**How to pick, from crystals that contain zinc, a crystal with a given bulk modulus**

In this example we have 11 crystals that contain zinc and want to find one whose bulk modulus is 65.3 GPa, within 5.0 GPa. The bulk modulus is calculated for one candidate at a time, using MACE-MPA-0 in MACE.

Before we start, it helps to look at what earlier calculations tell us. The following table gives the formation energy for each candidate.

\begin{tabular}{lr}
\hline
candidate & formation energy (eV/atom) \\
\hline
Zn4AlGaO7 (P6\_3/mmc) & -1.93 \\
Zn2GaAgO4 (P2/m) & -1.30 \\
Li4ZnAg2Sn (R3m) & -0.30 \\
MgZn7S8 (P3m1) & -0.88 \\
Mg3Zn2CdO6 (P1) & -2.09 \\
MgZnAl2Ga2O8 (Imm2) & -2.53 \\
Na4ZnCdFe2As4 (I-42m) & -0.23 \\
ZnGeSn2O6 (R3) & -1.51 \\
EuZnCdP2 (P3m1) & -0.66 \\
MgZn2HgTe4 (P-4m2) & -0.50 \\
ZnCdGeSnO6 (R3) & -1.61 \\
\hline
\end{tabular}

A helpful pattern comes from earlier results for crystals that contain zinc: when the formation energy is higher, the bulk modulus is mostly lower. We use this to decide where to look.

Our first choice is Mg3Zn2CdO6. Its bulk modulus turns out to be 107.8 GPa. Since the result is too high, the next candidate should have a higher formation energy. ZnGeSn2O6, at -1.51 eV/atom, gives 135.7 GPa. For ZnGeSn2O6 the rule of thumb fails, since the value moved away from the target. We keep in mind that the formation energy is not all that counts and continue. Since the result is too high, the next candidate should have a higher formation energy. MgZn2HgTe4, at -0.50 eV/atom, gives 38.1 GPa. Estimate by straight line: formation energy ≈ -0.78 eV/atom. Next MgZn7S8 (-0.88 eV/atom): 66.7 GPa. This crystal therefore meets the target of 65.3 GPa within the tolerance, and the search stops after four runs.